**Tuning the volume per atom of WMoS4 (P-6m2) by strain along [11-20] under uniaxial stress**

The question is which strain along [11-20] under uniaxial stress brings the volume per atom of WMoS4 (P-6m2) to 17.604 Å³, within 0.030 Å³. It is answered by PBE+D3(BJ) calculations carried out with VASP. Runs are available at -2.4, -1.2, 0, +1.2 and +2.4 % and at no intermediate or further settings.

A first run at 0 % results in 17.341 Å³.

The result so far is too low. Since stretching a crystal usually gives it more volume, the next run used +1.2 %, which gave 17.475 Å³.

The straight line through the two most recent results crosses the target at about +2.4 %. At +2.4 %, the nearest setting available, the result is 17.605 Å³.

This meets the target: at +2.4 %, the value is 17.605 Å³.